Objective: one of 13 crystals that contain boron with a density of 6.802 g/cm³, to within 0.300 g/cm³. Method: PBE in the unnamed code, one candidate per run.

For guidance, the already known mean atomic mass of the candidates is tabulated below.

| candidate | mean atomic mass (u) |
|---|---|
| Cs2B (antifluorite) | 92.2 |
| ZrB4C (Amm2) | 24.4 |
| SiB3 (P6/mmm) | 15.1 |
| HfSi3B2 (P6/mmm) | 47.4 |
| BN (zinc blende) | 12.4 |
| Na2B5 (P4/mmm) | 14.3 |
| B2P3 (Pm-3m) | 22.9 |
| BI (P6/mmm) | 68.9 |
| W2B5 (F-43m) | 60.2 |
| Al3B2N (P6/mmm) | 19.4 |
| HfB3N (P3m1) | 45.0 |
| TlB2 (cubic Laves) | 75.3 |
| InBAs2 (P-4m2) | 68.9 |

Among crystals that contain boron, previous calculations indicate that those with a higher mean atomic mass mostly have a higher density, which is used to select the next candidate. The first candidate, W2B5, gives a density of 8.654 g/cm³. Since the result is too high, the next candidate has a lower mean atomic mass. HfSi3B2, with 47.4 u, gives 6.706 g/cm³. The crystal therefore matches the target of 6.802 g/cm³ within tolerance, after two runs.